I looked for a crystal with an elastic constant C12 of 44.07 GPa, within 0.50 GPa, among 13 crystals that contain tellurium, working through them one at a time with Stillinger-Weber in LAMMPS 22 Jul 2025. Earlier calculations give the volume per atom for every candidate, and I have collected these in the following table.

```
candidate,structure,volume per atom (Å³)
ZnCdTe2,I-42d,31.06
Cd3Hg3Te4Se2,P3m1,31.67
Zn5CdTe5S,P3m1,27.57
HgCdTe2,P-4m2,33.84
Zn2Cd3Te3S2,R3m,27.54
HgCdTe2,R3m,33.84
Hg4Te3Se,R3m,32.24
Cd2TeS,I-42d,29.07
ZnCd4Te3S2,R3m,28.98
CdHg6Te4Se3,R3m,31.28
ZnCd7Te8,P3m1,33.19
Zn4Te3Se,P3m1,26.92
Hg3TeS2,I-4m2,27.66
```

In earlier results for crystals that contain tellurium, the ones with a larger volume per atom mostly have a lower elastic constant C12, so I picked candidates with that in mind.

I started with Cd3Hg3Te4Se2, whose elastic constant C12 came out at 32.62 GPa. The value fell short, so I went on to Zn4Te3Se, whose volume per atom of 26.92 Å³ is smaller. It came out at 50.20 GPa. The last two results, joined by a straight line, point to a volume per atom of about 28.58 Å³. Among the remaining crystals ZnCd4Te3S2 is closest, with 28.98 Å³, and it gave 31.91 GPa. On a straight line through the previous two points the target falls at a volume per atom of about 27.61 Å³. Taking the nearest candidate left, Zn5CdTe5S (27.57 Å³), gave 44.23 GPa. This is therefore the crystal the search was meant to find, reached after four runs.